I want to find, among 8 crystals of space group Imm2, one with a maximum atomic spin moment of 6.88 μB, within 0.20 μB. I compute the candidates one after another with r2SCAN in the unnamed plane-wave code. For each candidate the mean nearest-neighbour distance is available from earlier calculations and is listed here.

| candidate | mean nearest-neighbour distance (Å) |
|---|---|
| TiTa2CrO8 | 1.9699 |
| InFe6Pb5 | 2.7323 |
| InFe2Pb | 2.7043 |
| CuSiO3 | 1.8100 |
| TbYAl8 | 2.7715 |
| Eu2MnCrBi4 | 3.0813 |
| HfTiNbO6 | 2.1128 |
| Eu2MnCrSb4 | 2.9835 |

Among crystals of space group Imm2, a larger mean nearest-neighbour distance has mostly gone with a larger maximum atomic spin moment in earlier results. I let this guide my choice. I begin with InFe6Pb5 and obtain a maximum atomic spin moment of 2.84 μB. The value is below the target. I move to Eu2MnCrBi4, whose mean nearest-neighbour distance is larger (3.0813 Å), and obtain 6.86 μB. That matches the target of 6.88 μB within the tolerance, and I stop after two runs.